**Screening crystals that contain nitrogen by density**

Which of 10 crystals that contain nitrogen has a density of 8.507 g/cm³, within 0.100 g/cm³? The density is calculated for one candidate at a time, with PET-OMAD-S+D3(BJ) in UPET 0.3.1. Known beforehand is the mean atomic mass of each candidate:

```json
[
  {"candidate": "ScInBN3 (Cm)", "mean atomic mass (u)": 35},
  {"candidate": "NbN (I4_1md)", "mean atomic mass (u)": 53},
  {"candidate": "TiSiGeN4 (Pm)", "mean atomic mass (u)": 29},
  {"candidate": "Al4N3F3 (C2)", "mean atomic mass (u)": 21},
  {"candidate": "Y2Al3In3N8 (R-3m)", "mean atomic mass (u)": 45},
  {"candidate": "Zn3Al2N4 (C2/c)", "mean atomic mass (u)": 34},
  {"candidate": "Al2InN3 (R3)", "mean atomic mass (u)": 35},
  {"candidate": "Ga2InN3 (Cm)", "mean atomic mass (u)": 49},
  {"candidate": "ScB7N8 (Cm)", "mean atomic mass (u)": 15},
  {"candidate": "MgZrN2 (R-3m)", "mean atomic mass (u)": 36}
]
```

A rule from earlier results applies to crystals that contain nitrogen. Those with a higher mean atomic mass mostly have a higher density. So the mean atomic mass guides the choice.

1. The search begins with Ga2InN3. It gives 6.574 g/cm³.
2. Below target, so the search turns to a higher mean atomic mass. NbN has 53 u and gives 8.516 g/cm³.

Close enough. This is the crystal with a result near 8.507 g/cm³, and no more candidates are needed.